The question addressed is at which strain along [001] under uniaxial stress the volume per atom of V3Ga (Pm-3n) reaches 13.793 Å³, within 0.004 Å³. This is answered by PBE calculations in VASP. The runs are limited to 0, +0.75, +1.5 and +2.25 %, and no other settings can be calculated.

A first run was made at 0 %, giving 13.712 Å³.

It is known that stretching a crystal usually gives it more volume. As the current value is too low, +0.75 % is chosen for the next run, and a value of 13.744 Å³ is obtained.

A linear estimate from the last two runs places the target near +1.90 %. The closest available setting is +2.25 %, where 13.795 Å³ was obtained.

The value is accepted, since it falls within the tolerance of the target. The search ends after three runs.

A summary of all runs is given below, arranged in the order of their execution.

```
strain (%)  volume per atom (Å³)
0                         13.712
0.75                      13.744
2.25                      13.795
```